## Candidate search for a specified effective electron mass among crystals of space group R-3m

Among 9 crystals of space group R-3m, a crystal with an effective electron mass of 0.62 mₑ, within 0.01 mₑ, was sought. Candidates were calculated one after another using LDA in SIESTA. Structural relaxation had been done earlier with r2SCAN, and those structures were used as input.

Values of band gap for each candidate, taken from earlier calculations, were as follows.

```
candidate   band gap (eV)
KBiO2                0.84
Ga4I7                0.63
RbBiO2               0.72
Ga4Cl7               2.83
MgPb3S4              0.31
BaSrHfSnO6           2.76
Ga4Br7               1.93
NaBiO2               0.91
LiBiO2               1.11
```

Candidates were picked using a trend seen in earlier results for crystals of space group R-3m, where those with a larger band gap mostly showed a larger effective electron mass.

Starting with MgPb3S4, the result was 0.26 mₑ. To bring the value up toward the target, BaSrHfSnO6 was taken next for its larger band gap of 2.76 eV. The result was 0.36 mₑ. The value was too low. The search moved to a larger band gap with Ga4Cl7 (2.83 eV), which gave 0.70 mₑ. The search ended without a match. Based on the results so far and the rule that guided the search, the wanted crystal was expected to have a band gap between 2.76 eV and 2.83 eV, but none of the untried candidates fell in that range. The closest result was that of Ga4Cl7, at 0.70 mₑ.